# Matching a target density of states near the Fermi level within a set of films with (010) faces

Calculations with RPBE, performed in SIESTA for one candidate at a time, are used to find which of 11 films with (010) faces has a density of states near the Fermi level of 0.54 states/eV per atom to within 0.03 states/eV per atom. The table below lists the mean nearest-neighbour distance of the candidates, taken from earlier calculations.

```
candidate	crystal structure	film	mean nearest-neighbour distance (Å)
HfWO4(010)	Cmmm	10.5 Å	2.01
HfTiRe2(010)	–	9 Å, Hf at the surface	2.66
Ni2Pd2Si3Ge(010)	–	11 Å, Ge at the surface	2.39
CuAuSn8(010)	C222	17.7 Å	2.85
TiRe(010)	–	9 Å, Ti at the surface	2.65
PtOsO4(010)	Cmmm	6.4 Å	2.00
TiAlRe2(010)	–	9 Å, Al at the surface	2.64
NiCu4Ag(010)	Cm	7.4 Å	2.54
NiPdSi2(010)	–	11 Å, Si at the surface	2.36
TiNbRe2(010)	–	9 Å, Nb at the surface	2.66
Ni2Pd2Si3Sn(010)	–	11 Å, Sn at the surface	2.41
```

Among films with (010) faces, a larger mean nearest-neighbour distance has in earlier results mostly gone with a higher density of states near the Fermi level, and the selection is guided accordingly.

The first calculation, for TiRe(010), gives 1.23 states/eV per atom. The value is above the target. A smaller mean nearest-neighbour distance is therefore sought, and PtOsO4(010) (2.00 Å) is calculated next, giving 0.53 states/eV per atom. This crystal therefore meets the target of 0.54 states/eV per atom, and the search concludes after two runs.